The question is at which biaxial strain in the (0001) plane the band gap of AlN (wurtzite) reaches 3.53 eV, within 0.03 eV. Calculations with PBEsol in Quantum ESPRESSO 7.5 answer it. The calculations rest on structures relaxed earlier with r2SCAN. Calculations are available only at 0, +1, +2 and +3 %, so the answer must be chosen from these settings.

In the first run, at 0 %, the value obtained is 4.14 eV. The opening run, at the outermost setting, returned a value that is too high. The remaining candidates all lie on one side of it, so +1 % follows, with a result of 3.94 eV. A linear estimate places the target at about +3.1 %. At +3 %, the nearest available setting, the result is 3.55 eV. With this result inside the tolerance, the search stops.